The task: find, among 12 crystals that contain rubidium, a crystal whose band gap on the k-point mesh comes within 0.10 eV of 0.84 eV. VASP 6.6.1 computes one candidate after the other with PBE+U. Zero stands for any gap under 0.1 eV.

From earlier calculations, the formation energy of each candidate is known. The values are as follows.

<table>
<tr><th>candidate</th><th>formation energy (eV/atom)</th></tr>
<tr><td>RbK2CoF5 (P4/mbm)</td><td>-2.72</td></tr>
<tr><td>RbFeB3O6 (P-1)</td><td>-2.58</td></tr>
<tr><td>Rb2Co2Ag4O5 (P2_1/c)</td><td>-0.81</td></tr>
<tr><td>Rb2KNi2O4 (Cmcm)</td><td>-1.28</td></tr>
<tr><td>Cs2RbMnF6 (I4/mmm)</td><td>-2.99</td></tr>
<tr><td>Rb2KMnF6 (I4/mmm)</td><td>-2.99</td></tr>
<tr><td>RbK2VO4 (P-1)</td><td>-2.30</td></tr>
<tr><td>CsRbMn2F10 (Pmc2_1)</td><td>-2.79</td></tr>
<tr><td>RbScCoF6 (Imma)</td><td>-3.39</td></tr>
<tr><td>Rb2VTlO4 (P2_1/m)</td><td>-2.10</td></tr>
<tr><td>Rb2K2Co3O5 (P-1)</td><td>-1.35</td></tr>
<tr><td>Rb2Mn2Sb2O7 (Imm2)</td><td>-1.79</td></tr>
</table>

In earlier results for crystals that contain rubidium, candidates whose formation energy is higher mostly have a band gap on the k-point mesh that is smaller. This guides which one the search tries.

First up is Rb2K2Co3O5, yielding 1.47 eV.

Since the value lies above the target, we choose Rb2Co2Ag4O5 for its higher formation energy, -0.81 eV/atom. Its result is 0.85 eV.

That matches the target of 0.84 eV, and the search ends after two runs.